**Status of the search among crystals of space group P2/c for a wanted effective hole mass**

I have 11 crystals of space group P2/c to choose from, and I want one with an effective hole mass of 1.4 mₑ within 0.1 mₑ. I compute the effective hole mass for one candidate at a time, with PBE in VASP 6.6.1.

I start from earlier calculations, which give the minimum direct gap for every candidate:

| candidate | minimum direct gap (eV) |
|---|---|
| SrMgZnN2 | 1.0 |
| NaAuTe4 | 0.8 |
| YNbO4 | 3.8 |
| LaTaO4 | 4.1 |
| Mg2SO4 | 1.6 |
| CsSbSe2 | 1.5 |
| TaInO4 | 3.7 |
| NbBiO4 | 2.3 |
| HfSnO4 | 3.2 |
| KSbSe2 | 1.3 |
| CaMgZnN2 | 1.3 |

For crystals of space group P2/c, the effective hole mass is mostly larger where the minimum direct gap is larger, according to earlier results. This guided my choice. The first calculation, for CsSbSe2, gives 1.8 mₑ. Since the result is too high, I moved to NaAuTe4, whose minimum direct gap is smaller at 0.8 eV. The result is 0.6 mₑ. The value is too low. So the next pick is KSbSe2, whose minimum direct gap is larger, at 1.3 eV. It gives 1.4 mₑ. With this result, I have found the crystal I was looking for, after three runs.